Which strain along [110] under uniaxial stress gives the wanted volume per atom for GaAs (zinc blende)

The task is to find the strain along [110] under uniaxial stress at which the volume per atom of GaAs (zinc blende) reaches 24.248 Å³, within 0.020 Å³. Calculations with PBE in GPAW 26.7.0 answer it. The search is limited to 0, +1, +2 and +3 %. Runs cannot be made at any other setting.

First run: at 0 %, the value is 23.986 Å³. So far the result is too low. Since stretching a crystal usually gives it more volume, the search moves to +2 %. That run gives 24.252 Å³. This lies within the tolerance. The search took two runs.